Which of the crystals that contain lithium reaches the wanted band gap?

We search 8 crystals that contain lithium for one with a band gap of 3.532 eV, within 0.100 eV, and calculate each candidate in turn with HISS+SOC in the unnamed code.

For each candidate we already know the mean atomic mass, as listed below.

```
candidate             mean atomic mass (u)
LiTaSe3 (R3c)                         85.0
LiNbSe3 (R3c)                         67.4
Li2Ga2Se3S (C2)                       52.8
LiGaSe2 (I-42d)                       58.7
LiGaS2 (I-42d)                        35.2
Li2TaNbSe6 (R3)                       76.2
LiGaSeS (I2_12_12_1)                  46.9
Li2Ga2SeS3 (C2)                       41.1
```

Earlier results for crystals that contain lithium show that those with a higher mean atomic mass mostly have a smaller band gap. We use this to guide the choice. First comes LiGaS2, with a result of 4.859 eV. Since the value is too high, we try Li2Ga2Se3S, which has a higher mean atomic mass (52.8 u). It gives 3.855 eV. From the last two points, a straight line gave about 58.5 u for the mean atomic mass at the target. LiGaSe2, with 58.7 u, was nearest among those left and gave 3.588 eV. This crystal meets the target of 3.532 eV, so the search ends after three runs.